# Identifying, among crystals that contain gold, a crystal of given mean nearest-neighbour distance

Among 10 crystals that contain gold, one with a mean nearest-neighbour distance of 2.54 Å to within 0.01 Å is sought. Candidates are calculated one after another, using r2SCAN+rVV10 in the unnamed code. The candidates and their known mean atomic mass are listed below.

```
candidate	mean atomic mass (u)
InNiAu2 (I-4m2)	141.9
TmInAu2 (Heusler)	169.4
Ni5AuSn6 (R-3)	100.2
AuPd2Sn (Heusler)	132.1
LuSc3Au4Sn4 (P-43m)	131.0
InAu4 (P-6m2)	180.5
AuPtSn6Bi2 (C2)	152.2
LuAuSn (half-Heusler)	163.5
AuHO (Fddd)	71.3
ScAuSn (half-Heusler)	120.2
```

For crystals that contain gold, earlier results indicate that the mean nearest-neighbour distance is mostly larger where the mean atomic mass is higher. This trend is used to select the next candidate. For the first candidate, AuPtSn6Bi2, the mean nearest-neighbour distance comes out as 2.83 Å. As the result lies above the target, ScAuSn is chosen next for its lower mean atomic mass of 120.2 u. It yields 2.79 Å. Since the value exceeds the target, the search moves to a lower mean atomic mass and takes Ni5AuSn6 (100.2 u). Its result is 2.54 Å. This lies within the tolerance, which identifies this crystal as the one sought.